Exercise: the biaxial strain in the (001) plane that gives FeCu2SnSe4 (I-42m) a chosen volume per atom

Find the biaxial strain in the (001) plane at which FeCu2SnSe4 (I-42m) has a volume per atom of 22.426 Å³, within 0.010 Å³. The runs use PBEsol in the unnamed code. Runs are possible only at 0, +0.5, +1 and +1.5 %.

We begin at 0 % and obtain 22.216 Å³. Because stretching a crystal usually gives it more volume, a result that is too low calls for +0.5 % next. It gives 22.286 Å³. A straight line through the last two runs reaches the target at about +1.50 %. The nearest available setting is +1.5 %, which gives 22.421 Å³. This lies within the tolerance, so the search ends after three runs.